The question is at which biaxial strain in the (0001) plane the effective hole mass of Ga4InN5 (R3m) reaches 0.483 mₑ, within 0.003 mₑ. It is answered by calculations with LDA in Quantum ESPRESSO. At settings other than -3, -1.5, 0, +1.5 and +3 %, no runs could be done.

The first run, at 0 %, gives 0.462 mₑ. The value lies below the target. To establish the direction of change, a further run is made at +1.5 %, which yields 0.428 mₑ.

By a linear estimate based on the last two runs, the target lies at about −0.9 %. The next run is therefore at −1.5 %, with the result 0.483 mₑ. The deviation from the target is now within the tolerance, and the search is concluded.